# Matching a wanted minimum direct gap within crystals that contain tellurium

Which of 13 crystals that contain tellurium has a minimum direct gap of 0.44 eV, within 0.05 eV? We calculate the minimum direct gap one candidate at a time with rev-vdW-DF2 in VASP 6.6.1. Earlier calculations already provide the mean nearest-neighbour distance for every candidate, listed here.

```
candidate,mean nearest-neighbour distance (Å)
WTeS (R3m),2.5348
BiSbTeSe2 (P2/m),2.9146
BiSb3Te3S3 (Cm),2.8591
W3MoTe2Se6 (Pm),2.5755
BiTeCl (P6_3mc),3.0036
W2TeSe2S (P3m1),2.5407
Mo2TeSe2S (P3m1),2.5345
TlAgTeO3 (Iba2),2.0863
GeBi2Te3Se (R3m),2.9821
Sc4Te3Se3 (C2/m),2.7265
Pb2TeSe (Pmn2_1),3.0897
W2TeSe3 (P3m1),2.5814
Mo4Te7Se (Cm),2.6845
```

Candidates are chosen using a trend seen in earlier results for crystals that contain tellurium. Those with a larger mean nearest-neighbour distance mostly show a smaller minimum direct gap. The first candidate is Mo2TeSe2S, and its minimum direct gap comes out as 0.75 eV. This is too high, so the next candidate has a larger mean nearest-neighbour distance: Sc4Te3Se3, with 2.7265 Å. It gives 0.43 eV. The result is close enough to 0.44 eV, and this crystal completes the search.